## Finding the strain along [010] under uniaxial stress that gives W3Mo2Si10 (C2/m) a set density

The question is which strain along [010] under uniaxial stress brings the density of W3Mo2Si10 (C2/m) to 8.262 g/cm³, within 0.004 g/cm³. Each run uses SevenNet-0 in SevenNet. Only the settings 0, +1, +2 and +3 % are available for runs.

Starting at +3 % gives 8.209 g/cm³. Because stretching a crystal usually lowers its density, a value that is too low points to +1 %. That setting gives 8.263 g/cm³. That is close enough to 8.262 g/cm³, within tolerance, so no further run is made. By interpolation, about +1.04 % would give exactly 8.262 g/cm³.